Which of 8 crystals that contain fluorine has an effective hole mass of 3.494 mₑ, within 0.060 mₑ? To answer this, we calculate the effective hole mass with PBE+D3(BJ) in Quantum ESPRESSO, one candidate at a time. Each candidate's band gap has been calculated before, and the values are summarised below.

```
candidate  structure  band gap (eV)
LiAsNF           R3m           1.45
K4SrSe2F2     P4/mmm           1.22
LiSbNF           R3m           1.38
LiBiNF           R3m           1.45
BiTeF         P6_3mc           0.99
LiPNF            R3m           1.14
Br2Cl3F3          Cm           1.66
AgAsNF           R3m           0.82
```

Earlier results for crystals that contain fluorine show that those with a larger band gap mostly have a larger effective hole mass, and this guides the choice of candidates.

The first candidate is K4SrSe2F2, with an effective hole mass of 2.347 mₑ. That is too low, so the next candidate should have a larger band gap: Br2Cl3F3, at 1.66 eV. It gives 3.498 mₑ. With this result the search ends: this crystal is the one that was looked for.